Calculations with PBE in GPAW are made, candidate by candidate, to find which of 12 crystals that contain phosphorus reaches a band gap of 1.50 eV within 0.06 eV. The calculations were performed on structures relaxed in advance with PBEsol.

Each candidate is listed below with its known mean atomic mass.

| candidate | mean atomic mass (u) |
|---|---|
| GaTlAsP (P3m1) | 95.00 |
| Al2GaInP4 (Cm) | 45.30 |
| AlGa7As6P2 (Cm) | 64.16 |
| AlGa3P4 (P-43m) | 45.01 |
| ReWMo2As4P4 (P1) | 82.13 |
| Nb2AsP (Imm2) | 72.93 |
| Al2GaAs2P (P3m1) | 50.75 |
| MnCrBiP (P3m1) | 86.72 |
| In3As2P (P3m1) | 87.55 |
| Ga2In2As3P (Fmm2) | 78.10 |
| Al7AsP6 (Cm) | 32.12 |
| GaIn5P6 (P3m1) | 69.14 |

The choice is guided by earlier results for crystals that contain phosphorus, in which a higher mean atomic mass mostly came with a smaller band gap.

For Nb2AsP, the first candidate, a band gap of 0.00 eV is obtained. With the result too low, Al7AsP6 is calculated next, as its mean atomic mass of 32.12 u is lower. The value obtained is 1.48 eV. The crystal sought is thereby found, and no further candidates are examined.